### Screening crystals that contain nickel for a target volume per atom

The search covers 15 crystals that contain nickel and looks for a volume per atom of 9.2 Å³, allowing 0.5 Å³. Candidates are calculated singly with PBE+U, using VASP. For all candidates the mean atomic mass is known in advance, as the following table shows.

```
candidate    structure  mean atomic mass (u)
Al3NiO6             Pc                 23.56
Mn3NiAg2O8      P6_3mc                 40.52
Gd4Al16Ni3      P4/mmm                 53.77
Ba2Zn2NiF10       C2/m                 43.61
Li2Ni2Ge2O7       Ama2                 29.89
Eu5Ni2B6          R-3m                 72.47
EuCd9Ni2        P6/mmm                106.75
Eu5NiPb3      P6_3/mcm                160.01
Zr2NiAgF11        C2/m                 37.20
CaNiSi2O6         C2/c                 25.09
NiF2            rutile                 32.23
Li8NiO5F          P6_3                 14.21
Y2NiRuO6        P2_1/c                 43.36
EuNi9Si4        I4/mcm                 56.61
CrNiBi2O6         C2/c                 62.46
```

For crystals that contain nickel, a higher mean atomic mass has mostly been found together with a larger volume per atom in earlier results. The search uses this to decide which candidate to calculate next.

For CaNiSi2O6, the first crystal calculated, the volume per atom is 11.3 Å³.

This is too high, so the next candidate should have a lower mean atomic mass. The choice is Li8NiO5F, whose mean atomic mass is 14.21 u, and it gives 9.6 Å³.

This crystal satisfies the target within the tolerance, which ends the search after two runs.